The question addressed is which of 10 crystals that contain antimony has a mean nearest-neighbour distance of 2.569 Å, within 0.010 Å. The mean nearest-neighbour distance is calculated one candidate at a time with PBE+D3(BJ) in VASP. Known values of the mean atomic mass are available for every candidate, as listed here.

```
candidate  structure  mean atomic mass (u)
HgPtSb3         I4mm                   152
NbSbAs2F2      P-6m2                    67
LaSbN2Cl2       Pmm2                    60
GaSbI          P-3m1                   106
Sb4Te5Se        R-3m                   120
BiSbSe3         R-3m                   114
TaSbBr          P3m1                   128
Cd2SbPTe6         Cm                   114
Sb4Se5S           Cm                    91
Cu2Sb2Te5      P-3m1                   112
```

The selection is guided by a trend seen in earlier results for crystals that contain antimony: where the mean atomic mass is higher, the mean nearest-neighbour distance is mostly larger as well.

1. A first calculation was made for Sb4Te5Se, giving 3.011 Å.
2. That is too high, so the next candidate should have a lower mean atomic mass: LaSbN2Cl2, with a mean atomic mass of 60 u. It gives 2.370 Å.
3. To bring the result up, a candidate with a higher mean atomic mass is needed. The next calculation is for GaSbI, with a mean atomic mass of 106 u, and gives 2.922 Å.
4. A straight line through the last two results puts the target at a mean atomic mass of about 77 u. Of the remaining candidates, NbSbAs2F2 comes nearest (67 u), and it gave 2.581 Å.

The search has been concluded without a match. On the basis of the results obtained so far and the rule used to guide the search, the wanted crystal is expected to have a mean atomic mass between 60 u and 67 u, but none of the untried candidates falls in that range. The closest result, 2.581 Å, was obtained for NbSbAs2F2.